Finding the strain along [010] under uniaxial stress at which Ta3NbC4 (C2/m) reaches a given density

The density of Ta3NbC4 (C2/m) depends on the strain along [010] under uniaxial stress. We seek the setting that gives 12.650 g/cm³, within 0.008 g/cm³, using calculations with r2SCAN in VASP 6.6.1. The search is restricted to the settings at which runs can be performed, namely -0.8, 0, +0.8 and +1.6 %.

We begin at 0 %, which yields 12.701 g/cm³. We know from physics that stretching a crystal usually lowers its density. With the present value too high, the appropriate next setting is +1.6 %, and the calculation there gives 12.594 g/cm³. A straight line through the last two runs reaches the target at about +0.76 %. The nearest available setting is +0.8 %, which gives 12.647 g/cm³. The result is within the tolerance, so the target of 12.650 g/cm³ is met and no further runs are needed.